For BN (wurtzite), the biaxial strain in the (10-10) plane is varied until the Poisson's ratio comes to 0.1583, within 0.0020. The calculations use PBEsol in Quantum ESPRESSO 7.5. Calculations are limited to -3.6, -2.4, -1.2 and 0 %.

The search begins at 0 %, which gives 0.1214.

Too low at the extreme setting, so the next run moves inward. At -1.2 % the result is 0.1337.

A linear estimate from the last two runs puts the target near -3.6 %. The next run is at -3.6 %, the closest setting available, and gives 0.1575.

This is within the tolerance, and the search ends after three runs.